A step-by-step search among films with (11-20) faces that contain phosphorus for a target ionisation energy

In this example we search among 11 films with (11-20) faces that contain phosphorus. The goal is an ionisation energy of 5.69 eV, within 0.04 eV. We run PBE calculations in the unnamed code, one candidate after another.

The next table shows one known value per candidate. It is the band gap, taken from earlier calculations.

| candidate | crystal structure | film | band gap (eV) |
|---|---|---|---|
| BaCaGa4P4(11-20) | P-3m1 | 7.9 Å | 0.2 |
| Al2PN(11-20) | P3m1 | 8.7 Å | 1.1 |
| Ga5AsP4(11-20) | R3m | 5.9 Å | 0.5 |
| Ga2InAs2P(11-20) | P3m1 | 10.3 Å | 0.9 |
| Al2Ga3AsP4(11-20) | R3m | 3.9 Å | 2.0 |
| In2BSb2P(11-20) | P3m1 | 8.4 Å | 0.3 |
| InBPN(11-20) | P3m1 | 10.1 Å | 0.3 |
| Al5As3P2(11-20) | R3m | 8.0 Å | 1.2 |
| In4P3N(11-20) | R3m | 10.2 Å | 0.5 |
| InBP2(11-20) | P3m1 | 7.3 Å | 0.6 |
| InTlP2(11-20) | R3m | 6.4 Å | 0.7 |

We can use earlier results for films with (11-20) faces that contain phosphorus. In these, a larger band gap usually comes with a higher ionisation energy. So the band gap helps us choose. We start with Ga2InAs2P(11-20). The calculation gives 4.99 eV. The result is below what we want. We turn to Al5As3P2(11-20), which has a larger band gap of 1.2 eV. Its calculation gives 5.50 eV. This result is too low. So we pick a crystal with a larger band gap. We choose Al2Ga3AsP4(11-20), whose band gap is 2.0 eV. It gives 5.70 eV. This is the crystal we were looking for. The search stops here.